For Hf (hcp), the shortest interatomic distance depends on the uniaxial strain along z. We look for the setting that gives 3.179 Å, within 0.006 Å, using r2SCAN in the unnamed plane-wave code. Runs can only be made at 0, +0.72, +2 and +3.59 %.

A first calculation at +3.59 % gives 3.198 Å.

Here the result is too high. Since stretching a crystal usually moves its atoms apart, we can tell where to look rather than guess. The next run uses +0.72 %, and it yields 3.142 Å.

A straight line through the last two runs reaches the target at about +2.62 %. The nearest available setting is +2 %, which gives 3.169 Å.

No setting gives a result within the tolerance. The target, 3.179 Å, lies between the results for the neighbours +2 % and +3.59 %. The closer of these is +2 %, at 3.169 Å. If we interpolate linearly, the target would be reached at about +2.55 %.